Search among crystals that contain titanium for a chosen density of states near the Fermi level

This entry searches 11 crystals that contain titanium for a density of states near the Fermi level of 0.35 states/eV per atom, within 0.04 states/eV per atom. Each candidate is calculated in turn with vdW-DF3-opt2 in Quantum ESPRESSO.

For each candidate, the mean nearest-neighbour distance is known from earlier calculations. The values follow.

| candidate | structure | mean nearest-neighbour distance (Å) |
|---|---|---|
| Ti3MoSi2 | Fmm2 | 2.553 |
| Ti2In | P6_3/mmc | 2.756 |
| Ti2Al | P6_3/mmc | 2.658 |
| Ti3TaGe2 | I4mm | 2.621 |
| Ti3NbGe2 | I4mm | 2.627 |
| TiNb2SiC4 | P3m1 | 2.000 |
| TiS2 | rutile | 2.365 |
| Ti3Ru2W | P4/mmm | 2.668 |
| Ti4CN3 | Cmmm | 2.116 |
| Sr2Ti2O5 | P4/mmm | 2.122 |
| ZrTiSe4 | P2/m | 2.594 |

Within crystals that contain titanium, the density of states near the Fermi level is mostly higher where the mean nearest-neighbour distance is larger. Earlier results show this trend. It guides which candidate comes next. The first candidate is Ti2Al. Its density of states near the Fermi level comes out at 1.14 states/eV per atom. The result is above the target. The next candidate should have a smaller mean nearest-neighbour distance. Sr2Ti2O5, at 2.122 Å, gives 0.41 states/eV per atom. The last two points, joined by a straight line, reach the target near a mean nearest-neighbour distance of 2.078 Å. Ti4CN3 is the nearest candidate left (2.116 Å). It gives 0.37 states/eV per atom. The search ends with this crystal, after three runs. Its result is within the tolerance.